The question here is at which biaxial strain in the (11-20) plane the strain normal to the plane of TiCrC2 (R-3m) reaches 1.5 %, within 0.1 %. We answer it with SevenNet-l3i5 calculations in SevenNet. Keep in mind that runs are possible only at -1.6, -0.8, +0.8 and +1.6 %, and at no other setting.

We begin at +1.6 %, which gives −1.3 %. The value so far is too low. We know that a crystal that is stretched in a plane usually gets thinner across it, so the next setting should be on the side this points to. That is +0.8 %, and it gives −0.7 %. If we draw a straight line through the last two points, it hits the target near −2.13 %. So we run at −1.6 %, the closest available setting, and get 1.4 %. This result is close enough to the target of 1.5 %, which ends the search.